### Finding the biaxial strain in the (100) plane that gives Mn2CoNi (Pmmm) the wanted maximum atomic spin moment

At which biaxial strain in the (100) plane does the maximum atomic spin moment of Mn2CoNi (Pmmm) reach 2.645 μB, within 0.010 μB? I answer this question with PBE calculations in Quantum ESPRESSO. The settings at which I am able to carry out runs are 0, +0.75, +1.5 and +2.25 %.

The first run, at 0 %, gives 2.460 μB. The first run sat at one end of the available settings and fell short. That leaves me settings on one side only. The next is +1.5 %, and it gives 2.686 μB. With the target caught between 0 % and +1.5 %, the next run is at +0.75 %, which gives 2.620 μB. Neither +0.75 % nor +1.5 % gives a result within the tolerance, although the target of 2.645 μB lies between them and no setting is available in between. The closest is +0.75 % with 2.620 μB. Interpolating linearly, I estimate that the target is reached at about +1.03 %.